The question is at which strain along [100] under uniaxial stress the volume per atom of HfTiNb2O8 (Pm) reaches 12.083 Å³, within 0.005 Å³. We answer it with SevenNet-0 calculations in SevenNet 0.13.0. Keep in mind that the calculations are available at -2.4, -1.2, 0, +1.2 and +2.4 % and at no other settings.

At 0 %, the result is 12.047 Å³.

The current value is too low, and stretching a crystal usually gives it more volume. This points to +1.2 % as the next setting. The run gives 12.066 Å³.

Drawing a straight line through the last two results, the target falls at about +2.3 %. The nearest setting we can use is +2.4 %. It gives 12.083 Å³.

This is acceptably close to the target of 12.083 Å³, so the search is complete.